Goal: a volume per atom of 12.79 Å³ for ScAlN2 (R3m), within 0.02 Å³, by varying the biaxial strain in the (10-10) plane. All runs use PET-OMat-S in UPET 0.3.1. The available settings are -0.75, 0, +0.75 and +1.5 %. Runs at other settings are not possible.

At 0 %, the first calculation gives 12.65 Å³.

It is known that stretching a crystal usually gives it more volume. As the value so far is too low, +0.75 % is chosen next and yields 12.78 Å³.

With this result inside the tolerance, the search for 12.79 Å³ is complete.